For Zr3HfTi2N6 (Cm), the biaxial strain in the (001) plane is sought that gives an in-plane stress of -5.654 GPa to within 0.500 GPa. Each setting is evaluated with PBEsol in the unnamed code. Runs can be carried out at -1, -0.5, +0.5 and +1 %, and at no other settings.

The search begins at +0.5 %, where the result is 2.695 GPa.

It is known that more stretching needs more tensile stress. With the current value too high, the search therefore continues at -1 %, where the result is -5.704 GPa. The result is close enough to the target value of -5.654 GPa, so the search ends after two runs.